**Mean nearest-neighbour distance among crystals of space group I4/mmm that contain silicon**

We calculate the mean nearest-neighbour distance of 8 crystals of space group I4/mmm that contain silicon one after the other with rSCAN in VASP 6.6.1, until a value lies within 0.010 Å of 2.370 Å.

Already available is the mean atomic mass of every candidate, as shown below.

| candidate | mean atomic mass (u) |
|---|---|
| LuPd2Si2 | 88.80 |
| HfCo2Si2 | 70.51 |
| YNi2Si2 | 52.49 |
| HfNi2Si2 | 70.41 |
| NdAu2Si2 | 118.87 |
| WSi2 | 80.00 |
| LaNi2Si2 | 62.49 |
| SrPd2Si2 | 71.33 |

For crystals of space group I4/mmm that contain silicon, earlier results indicate that the mean nearest-neighbour distance is mostly larger where the mean atomic mass is higher. The choice of candidates follows this trend.

We start with LuPd2Si2: 2.509 Å.

To bring the value down, HfNi2Si2 is chosen for its lower mean atomic mass of 70.41 u. It yields 2.370 Å.

The search therefore ends: this is the crystal sought.